Search over strain along [010] under uniaxial stress for a given mean nearest-neighbour distance of Mg3Zn2S5 (Immm)

For Mg3Zn2S5 (Immm), the strain along [010] under uniaxial stress is varied until the mean nearest-neighbour distance is within 0.002 Å of 2.563 Å. The runs use PBE in CP2K. No runs can be made at settings other than -3, -2, -1 and 0 %.

At -3 %, the first calculation gives 2.526 Å.

The next run uses -2 % and gives 2.552 Å. It was chosen because the value so far is too low and stretching a crystal usually moves its atoms apart.

Moving further in the same direction to -1 % gives 2.564 Å.

The result lies close enough to the target of 2.563 Å, so no further run is needed.

Runs described in this section are collected below in the order they were carried out.

```
strain (%)  mean nearest-neighbour distance (Å)
-3                                        2.526
-2                                        2.552
-1                                        2.564
```